The target is a maximum zone-centre phonon frequency without LO shift of 589.3 cm⁻¹ for HfTiO4 (I-4m2), within 3.0 cm⁻¹. The corresponding biaxial strain in the (001) plane is located by a sequence of MACE-MPA-0 calculations in MACE 0.3.16. Within the present scheme, calculations are possible exclusively at 0, +0.8, +1.6 and +2.4 %.

The initial run is made at +1.6 % and yields 570.6 cm⁻¹. This is below the target. To establish which way the value changes, a second run is made at +0.8 %, with the result 589.1 cm⁻¹. Since this is within the tolerance, the search terminates here, having required two runs.